At which pressure does the lattice parameter a of GaHgSe2 (I4/mcm) come to 7.6562 Å, within 0.0300 Å? Calculations with r2SCAN in GPAW are used to answer this. No runs can be made at settings other than 0, 2, 4, 6 and 8 GPa.

The search begins at 0 GPa, which gives 8.0413 Å.

The last result is too high. Given that pressure usually shortens the lattice parameters, the search moves to 2 GPa. This setting yields 7.8236 Å.

The linear estimate from the last two runs is about 3.5 GPa. The closest setting that can be run is 4 GPa, and it gives 7.6709 Å.

The value falls inside the tolerance, which ends the search.